Target: a change in volume per atom of −0.55 %, within 0.08 %. Candidates: 9 point defects in crystals that contain arsenic. Each is calculated in turn with r2SCAN in the unnamed code.

From earlier calculations, the candidates have the following values of distance to the site's neighbours.

```
candidate	crystal structure	defect	mean distance to neighbours (Å)
Al5In2As4P3	R3m	S-doped, cell of 42 atoms	2.53
GaB5As6	Cm	Si-doped, cell of 36 atoms	2.04
BiAsSe	Pnma	Sn-doped, cell of 24 atoms	2.82
Al3As2P	P3m1	Ge-doped, cell of 24 atoms	2.46
Al4Ga3As4N3	Imm2	12.5% Si	2.38
GaAs	Pa-3	Sn-doped, cell of 64 atoms	2.64
Mg2Si2AsP3	C2	Te-doped, cell of 32 atoms	2.72
Al7GaAs8	P-4m2	Si-doped, cell of 32 atoms	2.40
TaSiAs	P4/nmm	12.5% Zr	2.74
```

Trend for point defects in crystals that contain arsenic: larger distance to the site's neighbours, mostly larger change in volume per atom. Used to guide the search.

1. The first candidate is Sn-doped GaAs. Its change in volume per atom is 1.11 %.
2. Too high, so the search moves to a smaller distance to the site's neighbours. Al4Ga3As4N3 with 12.5% Si has 2.38 Å and gives −0.08 %.
3. This is too high. The next candidate is Si-doped GaB5As6, whose distance to the site's neighbours is smaller, at 2.04 Å. It gives −0.68 %.

Status: no match. Expected distance to the site's neighbours range: 2.04 Å to 2.38 Å, from the results so far and the search rule. Untried candidates in this range: none. Closest result: Si-doped GaB5As6, with −0.68 %.